At what strain along [1-100] under uniaxial stress does the volume per atom of In6Sb2P3N (P3m1) reach 27.523 Å³, within 0.020 Å³? Calculations with PET-OMat-S in UPET 0.3.1 answer the question. The calculations could be run only at -2.4, -1.6, -0.8 and 0 %.

A first run at −2.4 % returns 27.395 Å³. The result is too low. Basic physics says that stretching a crystal usually gives it more volume. This makes −0.8 % the sensible next setting. It returns 27.580 Å³. Following a straight line through the last two points leads to about −1.29 %. The nearest setting on offer is −1.6 %, and it yields 27.489 Å³. No setting hits the target. The results for −1.6 % and −0.8 %, two neighbouring settings, bracket 27.523 Å³. Both miss by more than the tolerance. The nearest is −1.6 %, which gives 27.489 Å³. Drawing a straight line between the two results puts the target at roughly −1.30 %.